Screening crystals that contain iodine for a chosen band gap

We have 15 crystals that contain iodine, and we want the one whose band gap comes to 0.451 eV, give or take 0.100 eV. Each candidate gets its own PBEsol calculation in GPAW. The table below lists the formation energy for each candidate, taken from earlier calculations.

| candidate | structure | formation energy (eV/atom) |
|---|---|---|
| Cs2TeI6 | Fm-3m | −1.06 |
| Ba4I3ClF4 | I4mm | −3.07 |
| Rb2SnPbIBr5 | Pmmm | −1.28 |
| Mg2PI | R3m | −0.67 |
| TaNbI8 | P422 | −0.63 |
| SrHfI2 | P-3m1 | −0.61 |
| CsRbSnIBr5 | Imm2 | −1.35 |
| AgBiPI | R3m | −0.09 |
| Sr2TiI2N2 | I4/mmm | −1.47 |
| KSnI2Br | P4/mmm | −1.10 |
| CsGeI2Cl | P4/mmm | −1.14 |
| RbIF2 | R-3m | −1.88 |
| KSr2AsI2 | P-6m2 | −1.47 |
| K2CuPbI6 | Fm-3m | −0.92 |
| AgBiAsI | Pmc2_1 | 0.15 |

To choose the next candidate, we lean on earlier results for crystals that contain iodine, which show that those with a higher formation energy mostly have a smaller band gap. The first candidate is Ba4I3ClF4, which gives 4.054 eV. The result exceeds the target, so a higher formation energy is needed. SrHfI2 has −0.61 eV/atom and gives 0.000 eV. Linearly, the last two results point to a formation energy near −0.88 eV/atom. The closest candidate still open is K2CuPbI6 at −0.92 eV/atom, which gives 0.000 eV. As the result falls short of the target, Rb2SnPbIBr5, with a lower formation energy of −1.28 eV/atom, is calculated next and gives 0.574 eV. A straight line through the last two results puts the target at a formation energy of about −1.20 eV/atom. Of the crystals left, CsGeI2Cl comes closest with −1.14 eV/atom, and it gives 0.227 eV. Let's take stock after five runs. Going by the results so far and the rule we used to steer the search, the crystal we want should have a formation energy between −1.28 eV/atom and −1.14 eV/atom. None of the candidates we haven't tried yet falls in that window, so the search ends here without a match. The closest we got was Rb2SnPbIBr5, at 0.574 eV.